### Finding the strain along [001] under uniaxial stress that gives Si3GeO8 (C2/m) a target band gap

For Si3GeO8 (C2/m), which strain along [001] under uniaxial stress brings the band gap to 6.17 eV, within 0.01 eV? Each trial is an HSE06@PBE calculation in GPAW. Before these calculations, the structures had been relaxed with LDA. The available settings are -1, 0, +1 and +2 %. There are no runs at any other setting.

First run, at +1 %: 6.19 eV. That is too high, and one run does not tell us which way to go. So a second run at -1 %: it gives 6.26 eV. Draw a straight line through the last two points: it hits the target near +1.6 %. We take +2 %, the closest setting, and get 6.17 eV. That is within the tolerance, so the search stops here.